**Adjusting the biaxial strain in the (0001) plane to give PtBi2 (P31m) a chosen volume per atom**

The aim is a volume per atom of 26.899 Å³ for PtBi2 (P31m), within 0.040 Å³, by changing the biaxial strain in the (0001) plane. Each setting was calculated with PET-OMat-S, using UPET 0.3.1. One thing to be aware of is that the setting cannot be varied freely. Runs are possible at -4.5, -3, -1.5 and 0 % and at no other values.

A first run at 0 % gives 27.353 Å³.

The current result is too high, and stretching a crystal usually gives it more volume. Putting those two together, the next setting to try was -1.5 %. It gave 27.070 Å³.

The last two points, joined by a straight line, hit the target at about -2.4 %. The nearest setting to that is -3 %, which comes out at 26.910 Å³.

This result is within the tolerance, which ends the search.